This section searches 8 crystals that contain phosphorus for one whose shear modulus is 65 GPa, within 2 GPa. Each candidate is calculated in turn with revPBE+D3(BJ) in CP2K 2026.2.

Earlier calculations give the following volume per atom for each of the candidates.

| candidate | volume per atom (Å³) |
|---|---|
| B3SbP2 (Imm2) | 12.976 |
| AlP (rock salt) | 15.186 |
| SrHgPBr (Pmm2) | 28.455 |
| Al2AsP (R3m) | 20.898 |
| Al3As2P (P3m1) | 21.332 |
| ZnSnP2 (I-42d) | 22.083 |
| ZnGeP2 (I-42d) | 19.431 |
| In2SbP (R3m) | 29.915 |

Since earlier results for crystals that contain phosphorus show that those with a larger volume per atom mostly have a lower shear modulus, the volume per atom of each candidate offered a guide to where its shear modulus would lie.

SrHgPBr is calculated first. Its shear modulus is 10 GPa. This is too low, so a crystal with a smaller volume per atom is next: Al2AsP, whose volume per atom is 20.898 Å³. It gives 46 GPa. The last two results, joined by a straight line, point to a volume per atom of about 16.910 Å³. Running AlP (15.186 Å³), the nearest remaining, gives 64 GPa. This is the crystal sought, since its result meets the target of 65 GPa.